A minimum direct gap of 3.8 eV, within 0.1 eV, is sought among 9 crystals that contain oxygen. For this purpose, the candidates are calculated individually with GPAW 26.7.0 at the PBE0@PBE level. The geometries were not relaxed in these calculations but had been optimized earlier with PBE+D3(BJ). Known values of the mean atomic mass are collected for every candidate in the table below.

| candidate | structure | mean atomic mass (u) |
|---|---|---|
| ZnSn3O4 | Pmm2 | 60.7 |
| AlH3O3 | P2_1/c | 11.1 |
| RbNaI2O8 | R3m | 40.9 |
| MgSnO2 | P2_1/m | 43.8 |
| RbHO | P2_1/m | 34.2 |
| YAgH4O4 | P2/m | 26.5 |
| MgZnSn2O4 | P4mm | 48.9 |
| CdPbO2 | P4mm | 87.9 |
| CaSnO2 | P4mm | 47.7 |

For crystals that contain oxygen, a higher mean atomic mass has been found in earlier results to go mostly with a smaller minimum direct gap, and the selection was guided accordingly.

A first calculation is performed for MgZnSn2O4 and yields a minimum direct gap of 2.7 eV. With the result below the target, RbNaI2O8 is selected next for its lower mean atomic mass of 40.9 u. This yields 5.2 eV. A linear estimate from the two most recent results points to a mean atomic mass of about 45.4 u. The nearest remaining candidate is MgSnO2, with 43.8 u, for which 3.8 eV is obtained. This is within the tolerance of the target, 3.8 eV, and this crystal is therefore identified as the one sought. The search ended after three runs.